Finding the strain along [0001] under uniaxial stress at which V2AlC (P6_3/mmc) reaches a given volume per atom

I looked for the strain along [0001] under uniaxial stress at which the volume per atom of V2AlC (P6_3/mmc) comes to 12.03 Å³, within 0.01 Å³, using r2SCAN in VASP 6.6.1. Runs are possible only at 0, +1, +2 and +3 %.

The first setting is 0 %. The result is 11.84 Å³.
The value so far is too low. Since stretching a crystal usually gives it more volume, the next run was +2 %, which gave 11.96 Å³.
From a straight line through the last two points, the target falls at about +3.2 %. At +3 %, the nearest setting, the result is 12.03 Å³.
This meets the target of 12.03 Å³ within the tolerance, and the search stops after three runs.